It is to be determined which of 11 crystals of space group Imma reaches a density of 3.59 g/cm³, with a tolerance of 0.50 g/cm³. The calculations are run one candidate at a time in MACE, with MACE-MPA-0. Already available for all candidates is the mean atomic mass, as listed below.

| candidate | mean atomic mass (u) |
|---|---|
| PdPbO2 | 86.4 |
| VMnCoS4 | 41.9 |
| LiVGaS4 | 36.5 |
| TaNbAl4 | 63.6 |
| TaW | 182.4 |
| NiIr | 125.5 |
| BaLiCuO2 | 48.0 |
| PbTiO3 | 60.6 |
| RuPbO3 | 71.3 |
| BaHfTi2O7 | 47.6 |
| In2CdO4 | 58.0 |

The candidates were chosen with the help of a trend seen in earlier results for crystals of space group Imma: where the mean atomic mass is higher, the density is mostly higher as well.

In2CdO4 is calculated first, and its density comes out as 6.70 g/cm³. With the result above the target, LiVGaS4 is calculated next, as its mean atomic mass of 36.5 u is lower. This yields 3.25 g/cm³. This crystal is therefore the one that was sought, and the search ends after two runs.